Adjustment of biaxial strain in the (100) plane to reach the required density of Ba2TiSnO6 (P4/mmm)

Calculations with PBEsol in VASP were run to find the biaxial strain in the (100) plane that brought the density of Ba2TiSnO6 (P4/mmm) to 6.512 g/cm³ within 0.010 g/cm³. The calculations could be set up at -0.8, 0, +0.8 and +1.6 % and at no other settings.

At 0 %, the initial run yielded 6.659 g/cm³. It was known that stretching a crystal usually lowers its density. As the current value was too high, the search moved to +1.6 %, which gave 6.517 g/cm³. That value lay within the tolerance, and the search was closed.